For CoNiRu2Si8 (P4mm), the goal is a density of 5.54 g/cm³ within 0.02 g/cm³, and the pressure that gives it is sought through PBE calculations in VASP. Runs are possible at 0, 3, 6 and 12 GPa only, so the answer has to be one of these settings.

At 0 GPa, the first run yields 5.35 g/cm³. So far the result is too low, and because pressure raises the density, the search moves to 3 GPa. There the calculation gives 5.45 g/cm³. The last two runs, joined by a straight line, point to about 5.7 GPa. The run is made at 6 GPa, the nearest available setting, with a result of 5.54 g/cm³. That result lies close enough to 5.54 g/cm³, so no further run is needed.